# Which of the crystals of four elements has the formation energy we are after?

We are looking for a crystal with a formation energy of −0.49 eV/atom, within 0.10 eV/atom, among 13 crystals of four elements. The formation energy of each candidate is calculated with LDA in VASP 6.6.1, one by one. We can start from earlier results, which give the following values of volume per atom for the candidates.

\begin{tabular}{lrr}
\hline
candidate & structure & volume per atom (Å³) \\
\hline
GeBi2Te2Se2 & I-4m2 & 28.5 \\
ZrTiMn2O6 & R3 & 10.8 \\
YScGa10Co2 & Pmmm & 15.6 \\
NaLaZr2O6 & Amm2 & 13.6 \\
TaGaCd2P4 & Pmm2 & 22.5 \\
SrTaNb2O6 & Amm2 & 12.3 \\
Al4Ni8Bi3Sb & Cm & 14.7 \\
Hf2TiTaO8 & Pmmm & 11.5 \\
TaAlGe2O6 & Fm-3m & 11.0 \\
NaLaZr2O6 & Cm & 13.6 \\
Li5MoP2N & P4/mmm & 12.0 \\
Y2Al3GaN6 & P3m1 & 10.3 \\
SrFeSO2 & P4/mmm & 13.4 \\
\hline
\end{tabular}

Past results for crystals of four elements point the way, since a larger volume per atom in these crystals has mostly come with a higher formation energy.

The first candidate is Li5MoP2N, with a formation energy of −0.60 eV/atom.

That is too low, so the next pick has a larger volume per atom: SrFeSO2, at 13.4 Å³. It gives −1.67 eV/atom.

With SrFeSO2, the value moved away from the target rather than toward it. The volume per atom is a guide, not the whole answer, so we carry on. Since the value falls short, we look for a larger volume per atom and choose YScGa10Co2, with 15.6 Å³. Its result is −0.53 eV/atom.

This crystal fits the target of −0.49 eV/atom, and the search ends here.